At which pressure does V2CO (R-3m) reach a lattice parameter a of 2.920 Å, within 0.001 Å? We answer that by running PBEsol calculations in VASP. Keep in mind that the choices are 0, 1.5, 3 and 6 GPa. We can't do a run at any other setting.

The first run, at 0 GPa, gives 2.925 Å. So far the result is too high. The physics helps here: pressure usually shortens the lattice parameters. Following that, we pick 1.5 GPa, which comes out at 2.920 Å. This is close enough to 2.920 Å, within the tolerance, so the search is done after two runs.